Picking out one of the crystals of two elements by its band gap

Goal: find a crystal among 10 crystals of two elements with a band gap of 5.048 eV ± 0.200 eV. Each candidate gets its own B3LYP run in VASP 6.6.1. Structures: relaxed earlier with PBEsol, then used as they were. Known mean atomic mass for all candidates:

| candidate | structure | mean atomic mass (u) |
|---|---|---|
| FeSe2 | Pnnm | 71.3 |
| Lu2O3 | R-3c | 79.6 |
| ZnSe | wurtzite | 72.2 |
| InSb | zinc blende | 118.3 |
| CsBr | CsCl type | 106.4 |
| BiF3 | Pnma | 66.5 |
| GeO2 | rutile | 34.9 |
| Al2O3 | R-3c | 20.4 |
| GaAs | wurtzite | 72.3 |
| Sb2Se5 | P2_1/c | 91.2 |

Past results on crystals of two elements point one way. A higher mean atomic mass usually comes with a smaller band gap, and that helps decide what to try. BiF3 goes first and comes out at 6.973 eV. Too high. Going to a higher mean atomic mass, I picked Sb2Se5 (91.2 u), which gives 1.640 eV. A straight line through the last two results puts the target at a mean atomic mass of about 75.4 u. Among the remaining candidates, GaAs comes nearest, at 72.3 u. It gives 1.660 eV. That's too low, so next is a crystal with a lower mean atomic mass: FeSe2, at 71.3 u. It gives 1.931 eV. Nothing found after four runs. The goal was 5.048 eV, and the results point to a mean atomic mass somewhere between 66.5 u and 71.3 u. No candidate left to try sits in that range. The nearest value came from BiF3, with 6.973 eV.